Selecting from crystals of space group C2/m by band gap

Among 11 crystals of space group C2/m, the search is for one with a band gap of 2.787 eV within 0.100 eV, using PBE calculations in GPAW, one candidate at a time. The crystal structures had been relaxed with PBEsol before these calculations.

Known in advance, the mean atomic mass of the candidates is shown below.

| candidate | mean atomic mass (u) |
|---|---|
| In4GeO8 | 51 |
| TiTa5C6 | 85 |
| LiNbO3 | 30 |
| K3GaO3 | 34 |
| Li4AlAgSn2 | 50 |
| Rb4NCl | 65 |
| GaAl3N4 | 26 |
| Mn3Zn2O8 | 33 |
| HfSi3O8 | 33 |
| MgSiO3 | 20 |
| YAl3N4 | 28 |

Among crystals of space group C2/m, a higher mean atomic mass has mostly gone with a smaller band gap in earlier results. The choice of candidates follows this trend.

First in line is In4GeO8, whose band gap is 1.151 eV. The value lies below the target, so the search turns to a lower mean atomic mass and takes Mn3Zn2O8, at 33 u. This gives 0.753 eV. Against the rule of thumb, Mn3Zn2O8 takes the result further from the target. The mean atomic mass alone does not decide, and the search goes on. Since the result is below the target, the next candidate has a lower mean atomic mass. The choice is GaAl3N4 (26 u), which gives 2.783 eV. With this result, the crystal sought has been found.